Our goal is a crystal with a density of 9.964 g/cm³, within 0.200 g/cm³, chosen from 10 crystals that contain cobalt. The calculations use PET-OMat-S in UPET, and we run them for one candidate at a time. Before we start, it helps to look at the known mean atomic mass of each candidate, listed below.

```
candidate,mean atomic mass (u)
EuCo2Si2 (I4/mmm),65.2
FeCoPd2 (P2/m),81.9
KCoF3 (P4/mmm),31.0
Co3PdPt3 (R3),124.1
ScHfCo2 (Pm-3m),85.3
Co2AgPd (P-6m2),83.0
MnCo2Ni4Ru (Pmm2),63.6
Fe3Co2Pt (P-3m1),80.1
Hf4Co3Ni (Im-3m),118.7
CoNiSiGe (P2_1/m),54.6
```

Earlier results for crystals that contain cobalt show that those with a higher mean atomic mass mostly have a higher density as well. We can use this to guide our choice among the candidates.

To begin, we calculate MnCo2Ni4Ru and obtain a density of 9.184 g/cm³. Too low, so next comes EuCo2Si2 with a higher mean atomic mass of 65.2 u, giving 6.981 g/cm³. Against our expectation, EuCo2Si2 lands further from the target. This reminds us that the mean atomic mass is not the whole story. We carry on with the search. Since the value is too low, a crystal with a higher mean atomic mass is chosen next. This is Co2AgPd, with 83.0 u, and it gives 9.880 g/cm³. That is within the tolerance, which means we have found the crystal we wanted.